Which of the 15 crystals of space group C222 has a longitudinal speed of sound of 3.13 km/s? A result within 0.10 km/s is accepted, and the longitudinal speed of sound is obtained for each candidate separately from SevenNet-l3i5 calculations in SevenNet 0.13.0.

For all candidates, the mean atomic mass is known in advance. The values are as follows.

```json
[
  {"candidate": "Ta3Si2Ge4", "mean atomic mass (u)": 98.8},
  {"candidate": "CoCuSn8", "mean atomic mass (u)": 107.2},
  {"candidate": "Hf2CoNi3Si4", "mean atomic mass (u)": 70.4},
  {"candidate": "Hf2SiGeO8", "mean atomic mass (u)": 48.8},
  {"candidate": "ZrHfGe2O8", "mean atomic mass (u)": 45.2},
  {"candidate": "YCo2Ni2B", "mean atomic mass (u)": 55.8},
  {"candidate": "YCoNi3B", "mean atomic mass (u)": 55.8},
  {"candidate": "Al5InSb2As4", "mean atomic mass (u)": 66.1},
  {"candidate": "Hf2TiO6", "mean atomic mass (u)": 55.6},
  {"candidate": "Zr2CoNi3Si4", "mean atomic mass (u)": 53.0},
  {"candidate": "CoNiSn8", "mean atomic mass (u)": 106.7},
  {"candidate": "W2MoSi6", "mean atomic mass (u)": 70.2},
  {"candidate": "HfTa2Ge6", "mean atomic mass (u)": 108.5},
  {"candidate": "ZrHfNb2O8", "mean atomic mass (u)": 48.6},
  {"candidate": "Hf3NbO8", "mean atomic mass (u)": 63.0}
]
```

Among crystals of space group C222, a higher mean atomic mass has mostly been found to go with a lower longitudinal speed of sound. The choice of candidates is guided accordingly.

1. A first calculation is made for Ta3Si2Ge4, giving 5.00 km/s.
2. This is too high, so a crystal with a higher mean atomic mass is taken next: CoCuSn8, whose mean atomic mass is 107.2 u. It gives 2.96 km/s.
3. From a linear estimate based on the last two results, the target should be met at a mean atomic mass near 106.5 u. The closest candidate left is CoNiSn8, with 106.7 u, for which 3.13 km/s is obtained.

Since the target of 3.13 km/s is met within the tolerance, this crystal is taken as the answer.